The question is at which biaxial strain in the (0001) plane the volume per atom of InAg (P-3m1) comes to 21.379 Å³ to within 0.030 Å³. It is answered by calculations with r2SCAN in VASP 6.6.1. Only the settings 0, +1, +2 and +3 % are available for the calculations.

An initial run at 0 % returns 21.303 Å³. The current result is too low. It is known that stretching a crystal usually gives it more volume, so the search moves to +2 %, where the value is 21.572 Å³. On a linear estimate the target lies at about +0.6 %. Of the settings available, +1 % is nearest. It gives 21.389 Å³. That lies within the tolerance, and no further runs are needed.